This entry seeks the share of Hf replaced by Zr at which HfSe2 (CdI2 type) has an elastic constant C11 of 123.1 GPa. A deviation of 0.6 GPa is accepted. The runs use PET-OMat-S+D3(BJ) in UPET 0.3.1. Only the settings 0, 25, 75 and 100 % are available for runs.

Starting at 25 % gives a value of 120.2 GPa. The result is too low. A second point is needed to find the direction. At 75 % the value is 114.4 GPa.

Drawing a straight line through the last two results gives about 0 %. The closest setting available is 0 %. It yields 123.1 GPa. The tolerance is met. The search is complete after three runs.